Here the task is to tune the biaxial strain in the (001) plane until the in-plane stress of HfNi4Sn (F-43m) is 2.184 GPa, within 0.500 GPa. The runs are done with r2SCAN in VASP. The settings you can choose from are -2, -1, +1 and +2 %, and nothing in between can be run.

The first run, at +2 %, gives 4.757 GPa. At this point the result is too high, and more stretching needs more tensile stress. The search therefore continues with −1 %, which yields −2.650 GPa. Fitting a straight line through the last two runs gives about +1.0 % for the target. The next run is therefore at +1 %, the nearest available setting, and gives 2.480 GPa. This lies within the tolerance of the target, so no further runs are needed.

Here are all of these runs together, in the order we carried them out.

| strain (%) | in-plane stress (GPa) |
|---|---|
| 2 | 4.757 |
| −1 | −2.650 |
| 1 | 2.480 |